Target: volume per atom of CdS (zinc blende) equal to 26.482 Å³, within 0.500 Å³. The share of S replaced by Te needed is found from PBEsol calculations in GPAW. Only the settings 0, 25, 50, 75 and 100 % are available for calculation.

The first run is made at 50 %. Result: 28.968 Å³. The value is above the target. A second run at 100 % is made to find the direction and gives 33.849 Å³.

By a straight line through the two latest results, the target lies at about 25 %. The run at 25 %, nearest to it, gives 26.730 Å³. The result lies within the tolerance of the target, so the search was ended after three runs.